**Finding a suitable minimum direct gap among crystals that contain zirconium**

We have 15 crystals that contain zirconium and want one with a minimum direct gap of 1.261 eV, within 0.200 eV. The minimum direct gap is calculated for one candidate at a time, with HSE06@PBE using GPAW 26.7.0. These calculations start from structures that had been relaxed with PBE, not with the method used for the values themselves.

The following table lists the candidates together with their mean atomic mass, which is already known.

```
candidate         mean atomic mass (u)
ZrHfS4 (P-4m2)                   66.33
ZrSi2GeO8 (Pm)                   29.00
ZrHfSe4 (I-4m2)                  97.60
SrZrAl6O12 (C2)                  26.64
ZrPbTe3 (P4mm)                  136.24
Zr2Pt2SiGe (R3m)                112.22
ZrO2 (P4_2/nmc)                  41.07
SrZrO3 (Pnma)                    45.37
Zr5SiN8 (F-43m)                  42.59
KLaZr2O6 (Imm2)                  45.64
ZrPbS3 (Pnma)                    78.92
ZrGeO4 (P2_1/c)                  37.98
Zr2GeO6 (C222)                   39.01
K2ZrZnS4 (F-43m)                 45.38
MgZrTa2O8 (Cm)                   50.45
```

In earlier results for crystals that contain zirconium, the mean atomic mass and the minimum direct gap have mostly moved in opposite directions, so that a higher mean atomic mass usually means a smaller minimum direct gap. We follow this pattern when choosing the next candidate.

1. We begin with ZrGeO4. Its minimum direct gap comes out as 4.109 eV.
2. Too high. ZrPbS3, with a higher mean atomic mass of 78.92 u, comes next. It yields 2.346 eV.
3. A linear estimate from the two most recent results suggests a mean atomic mass of roughly 104.12 u. The closest candidate left is ZrHfSe4, at 97.60 u, which yields 1.231 eV.

With this result the search ends: this crystal is the one that was looked for.